At which share of Sc replaced by In does YSc2AlN4 (R3m) have a lattice parameter a of 3.174 Å, within 0.004 Å? To be answered by PBEsol calculations in VASP. Runs are available only at 0, 25, 50, 75 and 100 %.

Run 1, at 25 %: 3.198 Å. Above target, direction unknown from one point. Second run at 50 % gives 3.209 Å. Wrong way. Try 0 %: 3.175 Å. At 0 %: 3.175 Å. Meets 3.174 Å. Search closed after three runs.